The aim here is to find the share of Bi replaced by Sb at which the lattice parameter a of LaPtBi (half-Heusler) equals 6.9355 Å to within 0.0050 Å. The calculations use r2SCAN as implemented in the unnamed code. Calculations are available only at 0, 25, 50, 75 and 100 %.

The search starts at 100 %, where the result is 6.8395 Å.

A value that is too low at the extreme setting of the range leaves only one direction open. The search continued with 50 % and obtained 6.8893 Å.

From a linear estimate through the last two points, the target lies at about 4 %. The next run therefore uses 0 % and gives 6.9382 Å.

The value falls within the tolerance, which ends the search after three runs.